## Finding the pressure that gives Ti2Si3C5 (P3m1) a target volume per atom

We look for the pressure at which Ti2Si3C5 (P3m1) has a volume per atom of 11.17 Å³, within 0.02 Å³, and run PBE calculations in GPAW to find it. The data set contains runs at 0, 2, 4 and 8 GPa only.

At 0 GPa, the first calculation yields 11.61 Å³. The value so far is too high. Since pressure lowers the volume per atom, the search moves to 4 GPa, which gives 11.38 Å³.

The last two runs, joined by a straight line, point to about 7.7 GPa. The closest available setting, 8 GPa, gives 11.16 Å³. The result is close enough to the target, and no further run is needed.